# The lattice parameter a of Al2SeS (R3m) as a function of pressure

Using PBE+D3(BJ) in VASP 6.6.1, we search for the pressure that gives Al2SeS (R3m) a lattice parameter a of 3.5802 Å, within a tolerance of 0.0040 Å. Calculations can be done at 0, 1.5, 3 and 4.5 GPa and at no other settings.

The first run, at 1.5 GPa, gives 3.6069 Å.

So far the result is too high. We know that pressure usually shortens the lattice parameters. That points us to 3 GPa, and this run gives 3.5800 Å.

That is within the tolerance, so the search ends here after two runs.